**Searching crystals that contain aluminium for a target band gap**

Target: a band gap of 1.4 eV ± 0.2 eV, sought among 13 crystals that contain aluminium. Each candidate is a separate PBEsol calculation in VASP 6.6.1. Previous calculations supply the mean nearest-neighbour distance of each candidate, shown in the table that follows.

| candidate | mean nearest-neighbour distance (Å) |
|---|---|
| Al3In3Sb4As2 (P3m1) | 2.62 |
| Al2ClF5 (I4/mmm) | 1.88 |
| Al6Co2RhRu3 (P2/m) | 2.51 |
| Al4GaIn3As2P6 (Pm) | 2.42 |
| Sc2AlInN4 (P-4m2) | 2.04 |
| YScAlInN4 (Pm) | 2.23 |
| YAlSi2O7 (C2) | 1.71 |
| NaAlSiO4 (P6_3) | 1.75 |
| ScAl2InAs4 (I4/mmm) | 2.71 |
| ZrAl6W (C2/m) | 2.70 |
| AlAgS2 (I-42d) | 2.32 |
| TaAlPb2O6 (P4/mmm) | 2.08 |
| Al5GaAs6 (Pmm2) | 2.46 |

The choice was guided by earlier results for crystals that contain aluminium: where the mean nearest-neighbour distance is larger, the band gap is mostly smaller. The search begins with ZrAl6W, whose band gap comes out at 0.0 eV. The value is below the target, so Al5GaAs6 is chosen for its smaller mean nearest-neighbour distance of 2.46 Å. Its result is 1.3 eV. This crystal meets the target within the tolerance, and the search finished after two runs.